Search over biaxial strain in the (010) plane for a wanted in-plane stress of Si3GeSn4 (Pmm2)

At which biaxial strain in the (010) plane does the in-plane stress of Si3GeSn4 (Pmm2) reach 1.3 GPa within 0.3 GPa? Determined by calculations with rSCAN in VASP. Of all settings, only -2.4, -1.2, +1.2 and +2.4 % can be used for runs.

Starting at −2.4 %, the result is −3.3 GPa. The result is too low, and more stretching needs more tensile stress. The search therefore continues with −1.2 %, giving −1.6 GPa. A straight line through the last two results points to about +0.8 %. The nearest setting, +1.2 %, gives 1.5 GPa. The search is complete after three runs, as this result lies within tolerance.